**Search for the biaxial strain in the (11-20) plane that gives Mg2ZnCdO4 (P3m1) the wanted volume per atom**

At which biaxial strain in the (11-20) plane does the volume per atom of Mg2ZnCdO4 (P3m1) reach 13.912 Å³, within 0.030 Å³? This was determined with PBE calculations in VASP. Only the settings 0, +1.2, +2.4 and +3.6 % were accessible in the calculations.

Starting at 0 %, the calculation yields 13.377 Å³.

So far the result is too low, and stretching a crystal usually gives it more volume. The search therefore moves to +2.4 %, where the value is 13.704 Å³.

From a straight line through the two most recent results, the target should be met at roughly +3.9 %. At +3.6 %, the nearest available setting, the result is 13.892 Å³.

The result meets the target of 13.912 Å³ within the tolerance, which ends the search.

All runs described above are listed below in the order in which they were made.

```
strain (%),volume per atom (Å³)
0,13.377
2.4,13.704
3.6,13.892
```